Which of 13 crystals that contain selenium has a Debye temperature of 324 K, within 4 K? The Debye temperature is calculated for one candidate at a time. The calculations use Stillinger-Weber in LAMMPS. Each candidate comes with a known mean atomic mass. The values are listed here.

\begin{tabular}{lrr}
\hline
candidate & structure & mean atomic mass (u) \\
\hline
Cd3HgTeSeS2 & Amm2 & 101 \\
ZnCdHg2SeS3 & Pmm2 & 94 \\
Cd6Te4SeS & P3 & 108 \\
Cd8TeSe3S4 & P3m1 & 87 \\
ZnCd3TeSe3 & P3m1 & 96 \\
Zn4TeSeS2 & Pm & 67 \\
Zn6Cd2SeS7 & P3m1 & 58 \\
Cd5Se2S3 & I-4m2 & 82 \\
Zn2CdTe2Se & I-4m2 & 96 \\
Zn2Cd2SeS3 & Pmm2 & 66 \\
Zn4Te3Se & I-42m & 90 \\
Zn2Cd2TeSe3 & Fmm2 & 90 \\
ZnHg3Te2Se2 & Pm & 135 \\
\hline
\end{tabular}

For crystals that contain selenium, earlier results link two properties. When the mean atomic mass is higher, the Debye temperature is mostly lower. The search follows this trend.

The search begins with Cd5Se2S3. The Debye temperature is 296 K. Too low. The next candidate needs a lower mean atomic mass. That is Zn4TeSeS2, at 67 u. Its result is 319 K. A straight line through the last two results puts the target at a mean atomic mass of about 64 u. Among the crystals left, Zn2Cd2SeS3 comes nearest, at 66 u. It gives 307 K. Against the rule of thumb, Zn2Cd2SeS3 moved the result away from the target. The mean atomic mass is not the only factor. The search continues. Since the value falls short, a candidate with a lower mean atomic mass comes next. That is Zn6Cd2SeS7 (58 u), which gives 326 K. That is close enough to 324 K. So this crystal is the answer. It took four runs.